We seek the share of S replaced by Se at which CdS (zinc blende) has a volume per atom of 24.897 Å³, within 0.100 Å³. The answer comes from Stillinger-Weber calculations in LAMMPS. Only the settings 0, 25, 50, 75 and 100 % are available for runs.

The search begins at 100 %, with a result of 27.681 Å³. The search started from an extreme setting. That run gave a value that was too high. All remaining settings therefore lie on one side. The next choice was 50 %, which gave 26.231 Å³. The last two runs suggest, on a straight line, about 4 %. So the next run is at 0 %, the nearest setting. It gives 24.832 Å³. With 24.832 Å³ at 0 %, the target is met. This took three runs.

The runs are collected below in the order in which they were done.

\begin{tabular}{lr}
\hline
share replaced (\%) & volume per atom (Å³) \\
\hline
100 & 27.681 \\
50 & 26.231 \\
0 & 24.832 \\
\hline
\end{tabular}